## Finding the pressure that gives GaInO3 (C2/m) a chosen mean nearest-neighbour distance

The question is at which pressure the mean nearest-neighbour distance of GaInO3 (C2/m) reaches 1.9831 Å, within 0.0010 Å. We answer it with PBE calculations in CP2K. Keep in mind that calculations are possible at 0, 2, 4, 6 and 8 GPa and at no other settings.

We begin with 0 GPa, which yields 2.0014 Å. Known from physics: pressure usually brings the atoms closer together. With the current value too high, the search moves to 2 GPa and obtains 1.9947 Å. The last two runs, joined by a straight line, point to roughly 5.5 GPa. At 6 GPa, the nearest setting available, the result is 1.9824 Å. Since this value is within the tolerance, we stop here, after three runs.